Problem: find the isotropic strain for which the shortest interatomic distance of TaSi2 (P6_222) equals 2.705 Å within a tolerance of 0.004 Å. Calculations use PBE in the unnamed plane-wave code. Consider only 0, +2.9, +4.72 and +5.1 %, since runs at any other setting are not possible here.

The run at 0 % returns 2.568 Å.

With the value too low, the next setting is chosen on the side indicated by the fact that stretching the lattice lengthens the bonds. This is +2.9 %, and the result is 2.644 Å.

From the last two runs, a linear estimate gives +5.23 %. The run at the nearest setting, +5.1 %, yields 2.702 Å.

Since this agrees with the target 2.705 Å within the tolerance, the search stops here.

The runs described above are listed below in the order in which they were made.

| strain (%) | shortest distance (Å) |
|---|---|
| 0 | 2.568 |
| 2.9 | 2.644 |
| 5.1 | 2.702 |